# MgZnO2 (R3m): the pressure required for a prescribed minimum direct gap

For MgZnO2 (R3m), we searched for the pressure yielding a minimum direct gap of 1.695 eV within 0.007 eV, with each run calculated at the LDA level in CP2K 2026.2. Runs can be carried out only at 0, 2, 4 and 8 GPa, with no intermediate settings.

We began at 4 GPa, which yields 1.628 eV. The result lies below the target. Because the direction of change is not yet known, a second run at 2 GPa was performed, which gives 1.592 eV.

According to a linear estimate from the last two runs, the target is reached at about 7.7 GPa. At 8 GPa, the closest available setting, we find 1.696 eV. The value is within the tolerance, which ends the search.